## Finding a target minimum direct gap among crystals of space group P6_3mc

Question for this entry: which of the 12 crystals of space group P6_3mc reaches a minimum direct gap of 1.159 eV (within 0.100 eV)? Each candidate gets its own LDA calculation in SIESTA 5.4.2. Geometries: relaxed earlier with PBEsol, then kept fixed for these calculations. The mean atomic mass is already known for every candidate and is listed below.

| candidate | mean atomic mass (u) |
|---|---|
| MgS | 28.18 |
| CdS | 72.23 |
| HfSiC2 | 57.65 |
| TiSnO4 | 38.43 |
| Sc2BN3 | 23.79 |
| ZnS | 48.72 |
| BaNiO3 | 48.80 |
| TiCO4 | 20.65 |
| Al2BN3 | 17.80 |
| MgZn3Te4 | 91.36 |
| In2BN3 | 47.08 |
| TiGeO4 | 30.75 |

I go by a trend among crystals of space group P6_3mc: a higher mean atomic mass usually comes with a smaller minimum direct gap.

Candidate 1 is MgS. Result: 3.326 eV. Above target. Next candidate: HfSiC2, mean atomic mass 57.65 u, which is higher. It gives 1.004 eV. The linear estimate from the last two results is a mean atomic mass of about 55.68 u. The closest remaining candidate is BaNiO3, at 48.80 u, which gives 1.070 eV. Close enough to 1.159 eV. This is the one.